At what biaxial strain in the (0001) plane does the density of Ge (P6_3/mmc) come to 4.88 g/cm³, within 0.01 g/cm³? To answer this, we ran calculations with GFN1-xTB in tblite 0.8.0 at a sequence of settings. The set of settings we were able to run comprises 0, +1.2, +2.4 and +3.6 % and nothing else.

The search opened with a run at 0 %, which gave 4.95 g/cm³. Since stretching a crystal usually lowers its density, and the value found so far was too high, the search shifted to +2.4 %, where the result was 4.79 g/cm³. Drawing a straight line through the two most recent results puts the target near +1.1 %. We therefore chose +1.2 %, which is as close as the settings allow, and found 4.87 g/cm³. That is close enough to the target of 4.88 g/cm³, and no further runs were needed.